The question addressed here is at which biaxial strain in the (001) plane the minimum direct gap of Ca2ZrSnS6 (P2_1/c) equals 0.55 eV to within 0.01 eV. Calculations with PBEsol in VASP 6.6.1 are used to answer it. The available runs are restricted to the settings -0.8, 0, +0.8 and +1.6 %.

The initial run is made at 0 % and gives 0.71 eV. The result lies above the target. To establish the direction, a second calculation is carried out at +1.6 %, which yields 0.55 eV. With this result the target of 0.55 eV is met within the tolerance, and the search ends.